# Screening crystals that contain indium by their formation energy

Calculations with MACE-MPA-0 in MACE 0.3.16 are used to identify which of 14 crystals that contain indium reaches a formation energy of -0.45 eV/atom, within 0.09 eV/atom, by taking the candidates one at a time. Earlier calculations give the volume per atom of each candidate, and these values are listed in the table below.

\begin{tabular}{lr}
\hline
candidate & volume per atom (Å³) \\
\hline
GaIn3P4 (Cmmm) & 20.06 \\
NbInO4 (P-4m2) & 11.66 \\
InCuAu2Sn4 (P2/m) & 24.38 \\
AlGa2InP4 (P-42m) & 22.31 \\
ScIn3O6 (R3) & 12.93 \\
AlInSe3 (C2/m) & 25.24 \\
In3Sb (Pmm2) & 27.76 \\
TiIn (R-3m) & 19.89 \\
In2CdSnO6 (P-6m2) & 14.44 \\
AlGaInP3 (P3m1) & 22.70 \\
LiInPt2 (P4/mmm) & 15.98 \\
In3As2P (C222) & 28.59 \\
Zn2InPO2 (I4/mmm) & 14.99 \\
Sc2In2CdHgC4 (P-4m2) & 17.64 \\
\hline
\end{tabular}

In earlier results for crystals that contain indium, a larger volume per atom has mostly been accompanied by a higher formation energy. We use this trend to decide which of the candidates to examine. The first candidate is In3Sb, and its formation energy comes out as 0.03 eV/atom. That result is too high, so a crystal with a smaller volume per atom comes next: InCuAu2Sn4, whose volume per atom is 24.38 Å³. It gives -0.07 eV/atom. Since the value lies above the target, we turn to a crystal with a smaller volume per atom, namely AlGa2InP4 with 22.31 Å³, and obtain -0.41 eV/atom. After three runs, AlGa2InP4 gives -0.41 eV/atom and so satisfies the target of -0.45 eV/atom.